### Searching crystals that contain magnesium for a chosen band gap

Using TASK in GPAW, we will calculate the band gap of 10 crystals that contain magnesium one by one until we find one at 4.235 eV, allowing a deviation of 0.100 eV. For the geometry, the structures were taken as relaxed earlier with r2SCAN.

Before starting, here is the mean atomic mass of each candidate, which is already known.

| candidate | mean atomic mass (u) |
|---|---|
| MgSe (wurtzite) | 51.64 |
| Mg2TeSe (P3m1) | 63.80 |
| Cs2Mg2SbP (P4mm) | 77.86 |
| Ca2Mg4Bi3P (P3m1) | 83.53 |
| CaMgSe2 (C2/m) | 55.58 |
| MgHfCdGeO6 (R3) | 48.38 |
| MgTe (rock salt) | 75.95 |
| CaMgO2 (Pmmn) | 24.10 |
| Mg3Zn2Cd5Se4S6 (P1) | 63.70 |
| MgHgGe2As4 (I-4) | 83.73 |

Since earlier results for crystals that contain magnesium show that a higher mean atomic mass mostly comes with a smaller band gap, the mean atomic mass gives us a hint about where to look. We begin with MgHgGe2As4. Its calculated band gap is 0.816 eV. This is too low, so a crystal with a lower mean atomic mass is taken next: MgSe, with 51.64 u. It gives 5.129 eV. Next, we draw a straight line through the last two results. It meets the target near a mean atomic mass of 58.29 u, so we take CaMgSe2, the closest remaining candidate at 55.58 u, and get 4.264 eV. This is the crystal we were looking for, so the search is finished.